## Which of the crystals that contain phosphorus has the wanted minimum direct gap

We search 15 crystals that contain phosphorus for one whose minimum direct gap equals 1.509 eV within 0.060 eV. Each candidate in turn gets a calculation with RPBE in GPAW 26.7.0. We use crystal structures that PBE relaxed beforehand.

The table below lists the mean atomic mass of each candidate, which is already known:

<table>
<tr><th>candidate</th><th>mean atomic mass (u)</th></tr>
<tr><td>Zr2Co2SbP (R3m)</td><td>76</td></tr>
<tr><td>AlIn3P4 (P-43m)</td><td>62</td></tr>
<tr><td>Ca2PbP2 (P-4m2)</td><td>70</td></tr>
<tr><td>In5AsP4 (Imm2)</td><td>77</td></tr>
<tr><td>Al4GaP5 (I-4)</td><td>33</td></tr>
<tr><td>Al2Ga2AsP3 (Cm)</td><td>45</td></tr>
<tr><td>Ga3SbAsP (Imm2)</td><td>73</td></tr>
<tr><td>Al3GaSbAs2P (Amm2)</td><td>57</td></tr>
<tr><td>Ga2In4AsP5 (Pm)</td><td>69</td></tr>
<tr><td>Al3Ga3AsP5 (P1)</td><td>43</td></tr>
<tr><td>GaCuPCl (R3m)</td><td>50</td></tr>
<tr><td>WP2O8 (Pnnm)</td><td>34</td></tr>
<tr><td>AlBP2 (R3m)</td><td>25</td></tr>
<tr><td>Ga5AsP4 (Imm2)</td><td>55</td></tr>
<tr><td>Ga3As2P (P3m1)</td><td>65</td></tr>
</table>

Earlier results for crystals that contain phosphorus show that those with a higher mean atomic mass mostly have a smaller minimum direct gap, and this guides the choice of the next candidate.

A first calculation for WP2O8 yields 1.613 eV.

Since the value is too high, we choose Al3Ga3AsP5, with a higher mean atomic mass of 43 u. The calculation gives 1.741 eV.

Al3Ga3AsP5 does not follow the rule of thumb: its result lies further from the target, so more than the mean atomic mass matters. A higher mean atomic mass should bring the value down, so we try GaCuPCl (50 u) and find 1.466 eV.

So the search ends here, with the crystal it looks for.